**Finding a target electron affinity among films with (11-20) faces**

Among 12 films with (11-20) faces, we look for one with an electron affinity of 3.685 eV, within 0.090 eV. We calculate candidates one by one with WC in SIESTA 5.4.2. PBE supplies the relaxed structures on which these calculations rest.

Previous calculations supply the band gap for all candidates, which the table shows.

| candidate | crystal structure | film | band gap (eV) |
|---|---|---|---|
| MgZn2HgO4(11-20) | P3m1 | 6.7 Å | 1.1 |
| ZnAlInO4(11-20) | R3m | 6.6 Å | 1.7 |
| MgCd2Te2Se(11-20) | P3m1 | 6.8 Å | 1.9 |
| Ba2ScTaS6(11-20) | R-3 | 10.6 Å | 0.8 |
| AlBSbAs(11-20) | R3m | 3.9 Å | 1.2 |
| In2SbP(11-20) | P3m1 | 8.9 Å | 1.1 |
| Mg3HgSeS3(11-20) | P3m1 | 8.3 Å | 2.2 |
| CsK3Cl4(11-20) | R-3m | 6.9 Å | 4.4 |
| HfSiC2(11-20) | R3m | 8.3 Å | 0.7 |
| InCuSeS(11-20) | P3m1 | 6.0 Å | 0.5 |
| CdZnS2(11-20) | R3m | 4.0 Å | 2.7 |
| SiC(11-20) | wurtzite | 9.3 Å, H-capped | 2.8 |

For films with (11-20) faces, earlier results link a larger band gap to a smaller electron affinity in most cases. We let this steer the search. For SiC(11-20), our first candidate, the electron affinity is 2.322 eV. Since the value lies below the target, we move to a smaller band gap and take AlBSbAs(11-20), at 1.2 eV. It yields 3.939 eV. Joining the last two results with a straight line, we expect the target near a band gap of 1.5 eV. The nearest candidate left is ZnAlInO4(11-20), with 1.7 eV. It yields 4.473 eV. The result for ZnAlInO4(11-20) moves away from the target, against the rule of thumb, so the band gap does not decide everything. Since the value lies above the target, we move to a larger band gap and take CdZnS2(11-20), at 2.7 eV. It yields 3.523 eV. We fit a straight line to the last two results and read off a band gap of about 2.5 eV. Next is Mg3HgSeS3(11-20), whose band gap of 2.2 eV is closest. It gives 3.730 eV. This is the crystal we are looking for, so the search stops here.